# A search of crystals of space group Imm2 that contain sulfur for a prescribed density

This entry searches 8 crystals of space group Imm2 that contain sulfur for a density of 7.07 g/cm³, allowing a deviation of 0.10 g/cm³. Each candidate is calculated separately with PET-MAD-S 1.6 in UPET 0.3.1. The candidates, together with their known mean atomic mass, are as follows:

| candidate | mean atomic mass (u) |
|---|---|
| SnPb4Te2SeS2 | 134.58 |
| Hg5Te4S | 154.54 |
| Au2SnS3 | 101.47 |
| BeCd2SeS2 | 62.82 |
| Ga2S3 | 47.13 |
| Sc2GeTe2S2 | 68.84 |
| Zn2CdHg2S5 | 80.47 |
| Cd2HgTe2S | 118.78 |

For crystals of space group Imm2 that contain sulfur, previous results indicate that the density is mostly higher where the mean atomic mass is higher. The choice of the next candidate is based on this trend.

The first calculation concerns Zn2CdHg2S5, and the result is 5.78 g/cm³.

As the result falls short of the target, the next candidate should have a higher mean atomic mass. Au2SnS3, with 101.47 u, gives 7.11 g/cm³.

This crystal is the one sought, and the search concludes after two runs.